This memo describes a search among 10 crystals of space group Cm for one with a density of 6.997 g/cm³, within 0.100 g/cm³. Candidates are calculated one by one with r2SCAN in VASP.

Each candidate is listed below together with its known mean atomic mass.

| candidate | mean atomic mass (u) |
|---|---|
| PtS2 | 86.4 |
| CuI | 95.2 |
| ScAl3N4 | 22.7 |
| Ga4P3N | 48.2 |
| ZnS | 48.7 |
| Ga3BAs4 | 65.0 |
| MgZn3O4 | 35.6 |
| RbMgSbO3 | 46.6 |
| HfO2 | 70.2 |
| GaAl3N4 | 25.8 |

Within crystals of space group Cm, earlier results show a higher density for most of those with a higher mean atomic mass. This serves as a guide in choosing among the candidates. For ZnS, the first candidate, the calculated density is 4.127 g/cm³. To raise the result, the next crystal has a higher mean atomic mass: PtS2, at 86.4 u. Its calculation gives 7.056 g/cm³. This is the crystal in question, and no further candidates are examined.